## Screening films with (010) faces by surface energy

The question is which of these 9 films with (010) faces has a surface energy of 1.223 J/m², within 0.040 J/m². The surface energy is calculated with PBE+D3 in CP2K, one candidate at a time.

Here is the mean nearest-neighbour distance of each candidate, taken from earlier calculations:

```
candidate        crystal structure    film  mean nearest-neighbour distance (Å)
MgAl2Cu(010)                  Cmcm   4.6 Å                                2.564
ZnHg2Te3(010)                 Imm2  20.6 Å                                2.714
GaIn2Sb2As(010)               Imm2  13.5 Å                                2.662
SrCO3(010)                    Pnma  10.3 Å                                1.542
CuAuSn2(010)                  Pnnm  10.9 Å                                2.677
In3Sb2As(010)                 Imm2  20.7 Å                                2.736
Hg3SeS2(010)                    Cm   6.3 Å                                2.556
GeSnO4(010)                   Cmmm  10.0 Å                                1.960
SiGeO4(010)                     Pc  10.2 Å                                1.655
```

The choice follows a trend seen in earlier results for films with (010) faces: those with a larger mean nearest-neighbour distance mostly have a lower surface energy.

For ZnHg2Te3(010), the first candidate, the result is 0.255 J/m². The result is below the target, so I moved to a crystal with a smaller mean nearest-neighbour distance, namely SiGeO4(010) at 1.655 Å. It gives 1.538 J/m². Linearly, the last two results point to a mean nearest-neighbour distance near 1.915 Å. The next candidate is GeSnO4(010), whose mean nearest-neighbour distance of 1.960 Å is nearest, and it gives 1.274 J/m². Too high. The next candidate is Hg3SeS2(010), whose mean nearest-neighbour distance is larger at 2.556 Å, and it gives 0.364 J/m². The closest we got was 1.274 J/m² for GeSnO4(010). Based on the computed values and the rule the search followed, the mean nearest-neighbour distance we are looking for should lie between 1.960 Å and 2.556 Å. There is no untried candidate in that range, so the search stops here.